The aim is to establish, by PBE calculations in VASP 6.6.1, the biaxial strain in the (001) plane at which the effective hole mass of NbAlO4 (Cmmm) equals 1.81 mₑ to within 0.01 mₑ. Only the settings -1, 0, +1 and +2 % are available for calculation.

Starting at 0 %, the value obtained is 1.71 mₑ.
This is too low, and a single run does not show which way to go, so a second run was made at +2 %. It gives 1.84 mₑ.
With the target bracketed by 0 % and +2 %, the next run was made at +1 %: 1.77 mₑ.
The target of 1.81 mₑ falls between the results for the neighbouring settings +1 % and +2 %. Neither is within tolerance, so the search closes with no setting found. The best available is +2 % at 1.84 mₑ, and a straight-line estimate puts the target near +1.6 %.